**Picking a crystal from crystals of space group R-3m that contain boron by its transverse speed of sound**

The question is which of 11 crystals of space group R-3m that contain boron has a transverse speed of sound of 5.0 km/s, within 0.1 km/s. I calculated candidates one at a time using PET-OMAD-S in UPET 0.3.1. This table gives the mean atomic mass of each candidate, known before the search.

```
candidate  mean atomic mass (u)
ZrNb2B6                      38
YHf2B6                       57
Zr2TaB6                      48
LuY2B6                       46
ZrTi2B6                      28
ZrV2B6                       29
TiMo2B6                      34
ZrTa2B6                      58
Nb2VB6                       34
Nb2MoB6                      39
ScTi2B6                      23
```

The choice follows a trend seen earlier among crystals of space group R-3m that contain boron, where a higher mean atomic mass mostly goes with a lower transverse speed of sound.

I started with ZrTi2B6, which gives 6.6 km/s. Too high. I moved to Zr2TaB6, whose mean atomic mass is higher at 48 u, and got 5.0 km/s. That matches the target of 5.0 km/s within the tolerance, so this crystal is the one, found after two runs.